Our target is a density of 4.11 g/cm³ for Ga4AsP3 (P-43m), within 0.01 g/cm³. We vary the strain along [110] under uniaxial stress and calculate each setting with GFN1-xTB in tblite 0.8.0. We restrict the search to -2.4, -1.2, 0, +1.2 and +2.4 %, since these are the only settings at which a run is possible.

At 0 %, our first run yields 4.06 g/cm³. The value so far is too low. Since stretching a crystal usually lowers its density, we move to -2.4 %, which gives 4.11 g/cm³. We are now within the tolerance, so no further run is needed. The search takes two runs in total.